Films with (11-20) faces: search for a set ionisation energy

The aim was to find which of 10 films with (11-20) faces had an ionisation energy of 4.59 eV, within 0.06 eV. The ionisation energy was calculated with r2SCAN in the unnamed plane-wave code, one candidate at a time.

The following table gives the band gap of the candidates, as found in earlier calculations.

```json
[
  {"candidate": "KBiS2(11-20)", "crystal structure": "R-3m", "film": "10.2 Å", "band gap (eV)": 1.4},
  {"candidate": "NaSnP(11-20)", "crystal structure": "P6_3mc", "film": "9.8 Å", "band gap (eV)": 0.3},
  {"candidate": "SiSn2C(11-20)", "crystal structure": "R3m", "film": "3.8 Å", "band gap (eV)": 0.5},
  {"candidate": "AlGa2InSb4(11-20)", "crystal structure": "R3m", "film": "11.0 Å", "band gap (eV)": 0.8},
  {"candidate": "Al4GaAsP4(11-20)", "crystal structure": "R3m", "film": "7.8 Å", "band gap (eV)": 1.7},
  {"candidate": "CsIBr2(11-20)", "crystal structure": "R-3m", "film": "6.4 Å", "band gap (eV)": 2.3},
  {"candidate": "MgZn2N2(11-20)", "crystal structure": "P-3m1", "film": "6.6 Å", "band gap (eV)": 1.0},
  {"candidate": "SnPbSe2(11-20)", "crystal structure": "R-3m", "film": "8.7 Å", "band gap (eV)": 1.2},
  {"candidate": "MgO(11-20)", "crystal structure": "wurtzite", "film": "8.3 Å", "band gap (eV)": 3.7},
  {"candidate": "In4AsP3(11-20)", "crystal structure": "P3m1", "film": "8.4 Å", "band gap (eV)": 1.7}
]
```

For films with (11-20) faces, earlier results showed that the ionisation energy was mostly higher where the band gap was larger. The search made use of this. The first candidate, CsIBr2(11-20), gave an ionisation energy of 6.44 eV. Since the value was above the target, the search moved to a smaller band gap with NaSnP(11-20), at 0.3 eV, which gave 3.87 eV. The result fell short of the target, and SnPbSe2(11-20), whose band gap was 1.2 eV, was chosen for its larger band gap. It gave 4.69 eV. Following a straight line through the two latest results, the target lay at a band gap of about 1.1 eV. MgZn2N2(11-20), at 1.0 eV, was the nearest of those left and gave 4.55 eV. This crystal met the tolerance, and the search stopped after four runs.